**Searching among crystals of space group P1 for a chosen volume per atom**

Which of these 11 crystals of space group P1 has a volume per atom of 25.3 Å³, within 0.5 Å³? To find out, we calculate the volume per atom candidate by candidate, with PET-OMat-S in UPET.

We already know the mean atomic mass of each crystal, and the table gives these values.

```
candidate,mean atomic mass (u)
Mg4SiGeSn2N8,34.2
Zn2HgS3,71.3
AgAu3Pt,178.8
Y2Ga9InN12,45.3
Si4Ge6SnPb,72.8
Cd2GeSnAs4,89.5
Mg4HfSi2SnN8,35.2
TiVP4O14,22.3
Li2AlGa2Ge,42.2
Si3Ge5SnPb,77.3
Pd3Pt5Se8,120.4
```

To choose among the candidates, we use a trend seen in earlier results for crystals of space group P1: those with a higher mean atomic mass mostly show a larger volume per atom.

We begin with Si4Ge6SnPb, which gives 24.7 Å³.

This is too low, so we turn to a crystal with a higher mean atomic mass: Si3Ge5SnPb, whose mean atomic mass is 77.3 u. It gives 25.2 Å³.

The result lies within the tolerance, which makes this the crystal sought. No further candidates need to be checked.